Finding the right strain along [0001] under uniaxial stress for a chosen transverse strain in Al2AsP (R3m)

The goal is a transverse strain of 0.43 % for Al2AsP (R3m), give or take 0.07 %. The question is what strain along [0001] under uniaxial stress gets there. We use r2SCAN calculations in GPAW to find out. Runs were possible at a fixed set of settings only. These were -3, -1.5, +1.5 and +3 %.

We start at +3 %. The result is −0.56 %. The search tries −1.5 % next and gets 0.31 %. The reason for this choice is simple. The value was too low, and a crystal that is stretched in one direction usually shrinks across it.

We keep going the same way, to −3 %. That gives 0.64 %. So the search stops here. The results for −3 % and −1.5 %, which are neighbours, enclose 0.43 %. Still, neither is within the tolerance. The closer result belongs to −1.5 %: 0.31 %. A straight line between the two would meet the target at about −2.0 %.

For reference, the table shows each run from the search above, in the order they were made.

```
strain (%)	transverse strain (%)
3	-0.56
-1.5	0.31
-3	0.64
```